# Finding the share of Ti replaced by Sn that gives Ti3GeO8 (R3m) a chosen formation energy

Which share of Ti replaced by Sn gives Ti3GeO8 (R3m) a formation energy of −2.198 eV/atom, to within 0.090 eV/atom? MACE-MPA-0 runs in MACE 0.3.16 settle this. The accessible settings are limited to 0, 33.3, 66.7 and 100 %.

At 100 % the first run gives −1.425 eV/atom. An extreme setting was tried first, and its value is too high. The search therefore moves to the remaining side, starting with 66.7 %, which yields −1.911 eV/atom. The last two runs give a linear estimate of about 47 %. At 33.3 %, the nearest available setting, the result is −2.362 eV/atom. The target −2.198 eV/atom lies between the results of the neighbouring settings 33.3 % and 66.7 %, yet both miss the tolerance. Closest: 33.3 %, giving −2.362 eV/atom. Linear interpolation puts the target at about 45 %.